Using VASP and PBE, we sought the share of As replaced by P at which the formation energy of CoNiAs2 (Pmma) comes to −0.42 eV/atom, with a tolerance of 0.01 eV/atom. Runs are available only at 0, 25, 50, 75 and 100 %.

The first run, at 75 %, gives −0.40 eV/atom. Since the value is too high and one run leaves the direction open, we test 100 % and get −0.45 eV/atom. No setting meets the target. 75 % and 100 % are neighbouring settings whose results bracket −0.42 eV/atom, but neither is within tolerance. The closest is 75 %, with −0.40 eV/atom, and a straight line between the two reaches the target at about 85 %.